### Adjusting the pressure until PbTiO3 (cubic perovskite) has the required maximum zone-centre phonon frequency without LO shift

Goal: find the pressure at which PbTiO3 (cubic perovskite) has a maximum zone-centre phonon frequency without LO shift of 520 cm⁻¹ (±4 cm⁻¹). All runs used PBEsol in SIESTA. Runs are only available at 0, 4, 8, 12 and 16 GPa.

The first run, at 16 GPa, gives 582 cm⁻¹. The value from the first run, at the edge of the available settings, is too high. That leaves one direction only, and 8 GPa gives 529 cm⁻¹.

Right direction, but not far enough, so next is 4 GPa: 509 cm⁻¹. Neither 4 GPa nor 8 GPa gets within the tolerance of the target, although 520 cm⁻¹ lies between their results and no setting exists between them. 8 GPa is closest with 529 cm⁻¹, and interpolating between the two gives about 6.2 GPa.